Here the goal is a minimum direct gap of 3.539 eV for ZrHfTiSiO8 (I-4m2), to within 0.010 eV, by adjusting the biaxial strain in the (110) plane. I did the calculations with PBE in GPAW 26.7.0. I can only run the calculations at -1, 0, +1 and +2 %, so the answer has to come from one of those settings.

My first run was at 0 %, which gives 3.691 eV. This is above the target, but one run isn't enough to know where to go, so the second run was at +1 %, giving 3.618 eV. A linear estimate from the last two runs gives roughly +2.1 %, so the next run was at +2 %, the closest I can do, with 3.543 eV. That meets the target within the tolerance, after three runs.